SnSeS (single layer): band gap against biaxial strain in its plane

For SnSeS (single layer), the band gap should be 0.92 eV, within 0.01 eV. Which biaxial strain in its plane gives this? PBE+SOC calculations in GPAW are used to find out. Relaxation of the structures was done earlier, with PBE. Runs are possible only at 0, +1.5, +3 and +6 %.

Start at 0 %. The result is 0.83 eV. Run one used an end setting and came out too low. That leaves settings on one side only. Next is +3 %, which gives 1.00 eV.

A linear estimate from the last two runs gives about +1.6 %. The closest setting we can use is +1.5 %. The result is 0.92 eV. This is within the tolerance. The search ends.